You want to know which of 11 oxygen-doped crystals that contain nitrogen comes to a change in volume per atom of 0.338 %, give or take 0.020 %. I work through them one at a time with PBEsol in VASP 6.6.1. Here is the distance to the site's neighbours for each candidate, as known from earlier calculations.

| candidate | crystal structure | defect | mean distance to neighbours (Å) |
|---|---|---|---|
| SrSi6N8 | Imm2 | O-doped, cell of 30 atoms | 1.8453 |
| Ta4W2CN5 | Pm | O-doped, cell of 24 atoms | 2.1936 |
| Sc4In3N7 | C2/m | O-doped, cell of 28 atoms | 2.3287 |
| YScInN3 | Imm2 | O-doped, cell of 30 atoms | 2.3884 |
| InAlN2 | R3m | O-doped, cell of 28 atoms | 2.0898 |
| ZrHf3N4 | P4/mmm | O-doped, cell of 32 atoms | 2.3105 |
| Hf2CN | R-3m | O-doped, cell of 28 atoms | 2.3362 |
| MoN | P6_3/mmc | O-doped, cell of 32 atoms | 2.2144 |
| Si3Ge3N8 | Cc | O-doped, cell of 28 atoms | 1.8955 |
| Nb2W3C2N3 | P3m1 | O-doped, cell of 40 atoms | 2.2392 |
| Al4GaInN6 | P3m1 | O-doped, cell of 36 atoms | 2.0155 |

I let earlier results for oxygen-doped crystals that contain nitrogen guide the choice. In those, the change in volume per atom is mostly smaller where the distance to the site's neighbours is larger. First comes O-doped Al4GaInN6. Its change in volume per atom is 0.505 %. That is too high, so I take a crystal with a larger distance to the site's neighbours next: O-doped Ta4W2CN5, whose distance to the site's neighbours is 2.1936 Å. It gives 0.376 %. The linear estimate from the last two results points to a distance to the site's neighbours of about 2.2461 Å. O-doped Nb2W3C2N3 is nearest among those left, with 2.2392 Å, and comes out at -0.079 %. A linear estimate places the target at a distance to the site's neighbours near 2.1974 Å. Among the remaining crystals, O-doped MoN with 2.2144 Å is closest. It gives 0.347 %. It falls within the tolerance, so this crystal is the one, found after four runs.